# Finding the strain along [100] under uniaxial stress at which YBiTeO2 (I4mm) reaches a target minimum direct gap

The question here is at which strain along [100] under uniaxial stress the minimum direct gap of YBiTeO2 (I4mm) reaches 2.272 eV, within 0.020 eV. Calculations with HSE06@PBE in GPAW are used to answer it. Before these calculations, all structures were relaxed with PBE+D3(BJ). Only the settings 0, +0.8, +1.6 and +2.4 % were available for the runs.

The first run, at +0.8 %, gives 2.156 eV. This is too low, and a single run does not show which way to go, so a second run is made at +1.6 %. It gives 2.047 eV. A straight line through the last two runs reaches the target at about -0.05 %. The nearest available setting is 0 %, and it gives 2.264 eV. Since this result is close enough to the target of 2.272 eV, the search ends.